Determination of the biaxial strain in the (0001) plane yielding a specified volume per atom for GeSnBi2Te5 (R3m)

For GeSnBi2Te5 (R3m), the biaxial strain in the (0001) plane that brings the volume per atom to 33.766 Å³ within 0.080 Å³ was sought through calculations with rev-vdW-DF2 in VASP. Runs are restricted to the settings -2.4, -1.2, 0, +1.2 and +2.4 %.

The first run, at 0 %, gave 33.083 Å³. The result up to this point was too low. This, together with the fact that stretching a crystal usually gives it more volume, led to +1.2 % being calculated next, and 33.503 Å³ was obtained.

According to a straight line through the two latest results, the target lies at about +2.0 %. At +2.4 %, the nearest possible setting, 33.909 Å³ was obtained. Between +1.2 % and +2.4 %, two neighbouring settings, the target of 33.766 Å³ is passed, but neither result lies within the tolerance. The nearer one belongs to +2.4 % and amounts to 33.909 Å³. On a straight line between the two, the target would be reached at about +2.0 %.